Calculations with PBEsol in ABINIT 10.8.3 were run for W3MoS8 (P-6m2) to find the pressure giving a minimum direct gap of 1.664 eV, within 0.008 eV. Structural relaxation had been carried out earlier with PBE+D3(BJ), and the relaxed structures were used as given. Runs could be carried out only at 0, 2, 4 and 8 GPa.

The first run, at 4 GPa, gave 1.588 eV. This came out too low, but one run alone did not show the direction, so a second run followed at 8 GPa, giving 1.666 eV. With this result inside the tolerance, the search was complete after two runs.